At which strain along [1-100] under uniaxial stress does the Fermi velocity of Ru (hcp) reach 6.440 ×10⁵ m/s, within 0.009 ×10⁵ m/s? We answer this with calculations using vdW-DF3-opt1 in Quantum ESPRESSO. The available settings are 0, +1.2, +2.4 and +3.6 %. Values between them cannot be run.

We start at +2.4 %. The result is 6.381 ×10⁵ m/s. The result is too low, and one point does not give a direction. A second run at +1.2 % gives 6.437 ×10⁵ m/s. This result is within the tolerance, and the search ends after two runs.